Question: which of 9 crystals of space group R-3 has a lattice parameter a of 5.2689 Å, within 0.0800 Å? The lattice parameter a is calculated one candidate at a time with CHGNet 0.3.0+D3(BJ) in the chgnet package.

Candidates with their known mean atomic mass:

| candidate | mean atomic mass (u) |
|---|---|
| La4Ti3O12 | 47 |
| Ga2O3 | 37 |
| AsI3 | 114 |
| Al2O3 | 20 |
| In2O3 | 56 |
| Ba2LaRuO6 | 61 |
| PI3 | 103 |
| LiNbO3 | 30 |
| ZrHf2S6 | 71 |

Earlier results for crystals of space group R-3 show that those with a higher mean atomic mass mostly have a larger lattice parameter a. This guides the choice of the next candidate. ZrHf2S6 is calculated first and gives 6.2528 Å. Too high. LiNbO3, whose mean atomic mass is 30 u, is lower in mean atomic mass and gives 5.2255 Å. This crystal is the one that was looked for, and the search ends.